I am looking for a crystal among 9 crystals of space group Cm that contain phosphorus whose Young's modulus is 75.71 GPa, give or take 2.00 GPa. Each candidate is calculated separately with SevenNet-0 in SevenNet.

The table below lists the formation energy of each candidate from earlier calculations.

```
candidate,formation energy (eV/atom)
Ga3InSb2P2,-0.2026
Al4As3P,-0.5334
AlGa5Sb5P,-0.1671
Al6SbAsP4,-0.5161
NbAsP,-0.5857
In6As5P,-0.2253
Al2Ga4As3P3,-0.4519
Al2In3AsP4,-0.3662
Ga2In2SbP3,-0.1980
```

Earlier results for crystals of space group Cm that contain phosphorus show that those with a higher formation energy mostly have a lower Young's modulus. This relation guides the choice among the candidates.

Starting with In6As5P, I obtain a Young's modulus of 47.56 GPa.

Since the result is below the target, I picked a crystal with a lower formation energy: Al2Ga4As3P3, at −0.4519 eV/atom. It gives 81.13 GPa.

A straight line through the last two points gives a target formation energy of roughly −0.4153 eV/atom. Among those left, Al2In3AsP4 is closest at −0.3662 eV/atom, and its result is 75.91 GPa.

That matches the target of 75.71 GPa, and the search ends after three runs.